The aim here is to identify, among 13 crystals of space group P3m1, a crystal whose volume per atom equals 12.818 Å³ within 0.600 Å³. Candidates are calculated one after another with r2SCAN in the unnamed plane-wave code.

Each candidate is listed below with its mean atomic mass, which does not need to be calculated.

```
candidate	mean atomic mass (u)
In2AsN	79.6
In2PN	68.7
In3As2P	87.5
Ta3VCN3	81.0
AlAuS2	72.0
LaY	113.9
Ge3C	57.5
Al2GaInN4	36.8
Ga6PN5	43.3
B2SbN	39.3
Ga2BSbAs2	70.3
In2SbN	91.4
WMoC	97.3
```

In earlier results for crystals of space group P3m1, the mean atomic mass and the volume per atom mostly rise together, those with a higher mean atomic mass having a larger volume per atom. This serves as a guide to the choice. For Ge3C, the first candidate, the calculation yields 17.112 Å³. The result lies above the target. A candidate with a lower mean atomic mass is therefore selected, namely Ga6PN5, at 43.3 u, and its calculation yields 12.632 Å³. This identifies the crystal sought, and the search concludes after two runs.